### Al6Sb2As3P (Cm): pressure for a specified density

Goal: a density of 4.034 g/cm³ for Al6Sb2As3P (Cm), within 0.020 g/cm³, set by pressure. All runs are PBE calculations in VASP. The answer must come from runs at 0, 2, 4 and 8 GPa, since these are the only settings that can be computed.

The first run, at 0 GPa, gives 3.646 g/cm³. The value is too low. Since pressure raises the density, the next run uses 2 GPa, which gives 3.758 g/cm³.

A straight line through the last two runs reaches the target near 6.9 GPa. The nearest available setting, 8 GPa, gives 4.043 g/cm³. With this result inside the tolerance, the search ends. It took three runs.